The question addressed by these PBEsol calculations in Quantum ESPRESSO is at which biaxial strain in the (001) plane the volume per atom of Ti3NbO8 (C2/m) equals 10.81 Å³, within a tolerance of 0.02 Å³. Only the settings -2.4, -1.2, 0, +1.2 and +2.4 % were available for the runs.

We start at 0 %, where the calculation yields 10.71 Å³. At this point the result is too low. It is known that stretching a crystal usually gives it more volume. This points the search toward +2.4 %, where the value is 10.88 Å³. A straight line through the last two runs reaches the target at about +1.4 %. The nearest available setting is +1.2 %, which gives 10.80 Å³. That value is close enough to the target of 10.81 Å³, and no further runs are needed.